Among 13 crystals of space group R3m, a crystal is sought whose minimum direct gap lies within 0.100 eV of 2.816 eV. The minimum direct gap is obtained candidate by candidate from HSE06 calculations in VASP. The geometries were not relaxed in the present calculations. They had been relaxed earlier with r2SCAN. Each candidate's mean atomic mass, known beforehand, is given in the following table.

| candidate | mean atomic mass (u) |
|---|---|
| InAlN2 | 42.5 |
| Mg2Cd3Te5 | 102.4 |
| Ge2SnN4 | 45.7 |
| AlSiP | 28.7 |
| HgS | 116.3 |
| AlHgAsSe | 95.4 |
| AlGa2In2Sb5 | 100.5 |
| Al5B2N7 | 18.2 |
| Al3In2P5 | 46.5 |
| Zn3HgSeS3 | 71.5 |
| Sc3AlInN5 | 34.7 |
| TlSiP | 87.8 |
| AlGa3P4 | 45.0 |

For crystals of space group R3m, a higher mean atomic mass has mostly been accompanied by a smaller minimum direct gap in earlier results. This relation is used to direct the search.

The first candidate is Al5B2N7, whose minimum direct gap comes out as 5.178 eV. Since the value exceeds the target, the next candidate was chosen with a higher mean atomic mass. This is Zn3HgSeS3, at 71.5 u, and the result was 2.086 eV. As the value is too low, the search moved to a lower mean atomic mass, taking Al3In2P5 (46.5 u). The outcome was 2.618 eV. From a linear estimate through the last two points, a mean atomic mass of about 37.2 u is expected to meet the target. Sc3AlInN5, with 34.7 u, lies closest, and it gave 2.842 eV. This identifies the crystal sought, and no further candidates need to be examined.